Among 11 crystals of two elements, we look for a density of 3.89 g/cm³, allowing 0.10 g/cm³. Candidates are calculated one after another with PBE in VASP.

The mean atomic mass is already known for each candidate and is listed below.

```
candidate  structure  mean atomic mass (u)
TiH5              P1                     9
Li3Dy          Fm-3m                    46
CaC        CsCl type                    26
CdMo          P4/mmm                   104
MoSi7         P6/mmm                    37
InB2            R-3m                    45
NbTe7          P-3m1                   123
GaP2          rutile                    44
VS              R-3m                    42
CsGa          P4/mmm                   101
BN              Aem2                    12
```

For crystals of two elements, earlier results suggest that the density is mostly higher where the mean atomic mass is higher, and the search follows this trend.

Our first calculation, for Li3Dy, yields 3.33 g/cm³. The result is below the target. Next is CsGa, with a higher mean atomic mass of 101 u, giving 3.83 g/cm³. That matches the target of 3.89 g/cm³, so this is the crystal sought.